For Zn2TeSe (P3m1), the strain along [0001] under uniaxial stress is sought at which its maximum zone-centre phonon frequency without LO shift comes to 193 cm⁻¹, within 1 cm⁻¹, by means of PBE calculations performed with VASP. Calculations are available only at 0, +1, +2 and +3 %, so the answer can be given only in terms of these settings.

The first run, at 0 %, gives 197 cm⁻¹.

With the first run at one end of the range producing a value that was too high, only settings lying on one side were left to examine. Of these, +1 % came next, and the result was 193 cm⁻¹.

With this value inside the tolerance, the search is complete, having taken two runs in total.